TiSi2O6 (C222): the strain along [100] under uniaxial stress at which a target transverse strain is reached

It is to be determined at which strain along [100] under uniaxial stress a transverse strain of -0.637 % ± 0.070 % is obtained for TiSi2O6 (C222). Rigid-ion Morse calculations are run in LAMMPS for this. Runs may be carried out at -2, -1, +1 and +2 %, and at no other settings.

At +1 %, a value of -0.336 % is found in the first run.

Because a crystal that is stretched in one direction usually shrinks across it, a value that is too high indicates on which side the next setting should lie. The setting +2 % was taken and yielded -0.673 %.

This result is accepted, as it falls within the tolerance of the target. The search required two runs.

Interpolation between the runs places exactly -0.637 % at about +1.89 %.